For ScPdSb (half-Heusler), the bulk modulus is to be brought to 114.1 GPa, within 0.7 GPa, by choosing the share of Pd replaced by Pt. Calculations with PBEsol in the unnamed plane-wave code at different settings settle the question. Here the available settings are 0, 25, 50, 75 and 100 %, and results exist for no others.

The search opens with a run at 100 %, which gives 125.2 GPa. We started at one end of the available settings, and the value there is too high. Only the settings on the opposite side can help, so the next run uses 75 % and yields 121.3 GPa. On a straight line through the last two points, the target lies at about 29 %. The closest setting we can use is 25 %, and there the result is 114.4 GPa. That is close enough to the target, and the search is complete after three runs.